Among 17 crystals that contain arsenic, a crystal with a maximum atomic spin moment of 0.62 μB, within 0.10 μB, was sought by calculating the maximum atomic spin moment of one candidate after another with PBEsol in VASP. Before the calculations, the structures were relaxed with PBE.

The candidates and their density of states near the Fermi level, as known from earlier calculations, are set out below.

| candidate | structure | DOS within 0.2 eV of the Fermi level (states/eV per atom) |
|---|---|---|
| MnCoAs2 | Pmn2_1 | 0.86 |
| NaFe2As2 | I4/mmm | 0.78 |
| TiFeAs | P-62m | 0.64 |
| Mn2As | P4/nmm | 0.54 |
| NbMnAs2 | P-3m1 | 0.77 |
| Mn2SbAs | P-6m2 | 0.59 |
| FeMoAs2 | Pmn2_1 | 0.62 |
| CeAsS | P4/nmm | 1.80 |
| YMnAs2 | P4/nmm | 0.44 |
| BaCo2As2 | I4/mmm | 0.78 |
| KMn2As2 | I4/mmm | 0.66 |
| TiInAs2 | P3m1 | 0.72 |
| MnNiAs | half-Heusler | 0.28 |
| Mn2AlAs | P2_1 | 0.61 |
| Fe2As | P4/nmm | 0.95 |
| FeReAs | P-62m | 0.72 |
| Mn3Ni3AsP2 | P-6 | 0.68 |

Earlier results for crystals that contain arsenic show that those with a higher density of states near the Fermi level mostly have a smaller maximum atomic spin moment, and this trend guided the choice.

Starting with MnCoAs2, the calculation gives a maximum atomic spin moment of 1.51 μB. The value being too high, the search turns to Fe2As, which has a higher density of states near the Fermi level (0.95 states/eV per atom). Its calculated value is 2.50 μB. Against the general tendency, Fe2As lies further from the target, indicating that other factors besides the density of states near the Fermi level play a part. As the value is above the target, CeAsS is chosen next for its higher density of states near the Fermi level of 1.80 states/eV per atom, and it gives 0.60 μB. This crystal is therefore the one that was sought, and the search ended there.